We look for a crystal with an elastic constant C11 of 166 GPa, within 10 GPa, among 11 crystals that contain strontium. Each candidate is calculated separately with PBEsol, using GPAW 26.7.0.

The table below gives the volume per atom of each candidate, taken from earlier calculations.

| candidate | structure | volume per atom (Å³) |
|---|---|---|
| SrAlGeH | P3m1 | 18.8 |
| SrHf2PbO6 | P4/mmm | 14.0 |
| SrMgGe | half-Heusler | 28.3 |
| SrCaO2 | P-6m2 | 15.1 |
| SrPbO2 | P4/mmm | 17.1 |
| Sr3PbO | Pm-3m | 26.9 |
| SrCrO2 | P4/mmm | 13.3 |
| SrZrO3 | cubic perovskite | 14.0 |
| SrNiO2 | P4/mmm | 12.6 |
| SrTiO3 | cubic perovskite | 11.9 |
| Sr3SeO2 | P-3m1 | 20.6 |

The search is guided by a trend seen in earlier results for crystals that contain strontium, where a larger volume per atom mostly comes with a lower elastic constant C11.

1. Starting with Sr3PbO, we obtain 91 GPa.
2. Since the last result is too low, Sr3SeO2 is chosen next for its smaller volume per atom of 20.6 Å³. The calculation gives 119 GPa.
3. To raise the value toward the target, we move to a smaller volume per atom with SrPbO2, whose volume per atom is 17.1 Å³. Its result is 159 GPa.

This is the crystal the search was looking for, so no further candidates need to be checked.